I look for the biaxial strain in the (001) plane at which the density of SrRuO3 (I4/mcm) comes to 6.19 g/cm³, within 0.01 g/cm³, using PBE in GPAW. My calculations cover -1, 0, +1 and +2 % and nothing else.

At 0 %, the first result is 6.35 g/cm³. The last result was too high. Since stretching a crystal usually lowers its density, the target lies toward +1 %, and that run gave 6.27 g/cm³. A linear estimate gives about +2.0 %. The nearest setting to that is +2 %, where the result is 6.19 g/cm³. It meets the target of 6.19 g/cm³ within the tolerance, so I made no further runs.